This search asks which of 8 crystals of space group Pm that contain germanium has a volume per atom of 14.304 Å³, within 0.090 Å³. We calculate the volume per atom with PBEsol in VASP 6.6.1, one candidate at a time. We already know the mean atomic mass of every candidate, as the following table shows.

| candidate | mean atomic mass (u) |
|---|---|
| HfGe2N4 | 54.3 |
| TiNiMo2Ge8 | 73.3 |
| W2Si3Ge | 87.4 |
| ZrSi7Ge3C5 | 35.4 |
| ZrSi2GeSn2N8 | 40.7 |
| NbWSi3Ge | 72.3 |
| Si3Ge3Sb8 | 91.2 |
| Ge5SnN8 | 42.4 |

Among crystals of space group Pm that contain germanium, a higher mean atomic mass mostly goes with a larger volume per atom, according to earlier results. The search uses this to pick candidates.

1. For ZrSi2GeSn2N8, the first candidate, the calculation yields 13.542 Å³.
2. That is too low, so the next candidate has a higher mean atomic mass: Ge5SnN8, at 42.4 u. It gives 12.994 Å³.
3. The result for Ge5SnN8 moves away from the target, against the rule of thumb, so the mean atomic mass is not all that counts. To raise the value, the next candidate is HfGe2N4, with a higher mean atomic mass of 54.3 u. It gives 13.602 Å³.
4. The last two results, joined by a straight line, point to a mean atomic mass of about 68.0 u. Of the candidates left, NbWSi3Ge lies closest with 72.3 u. It gives 14.266 Å³.

This crystal reaches the target of 14.304 Å³ within the tolerance, and the search stops.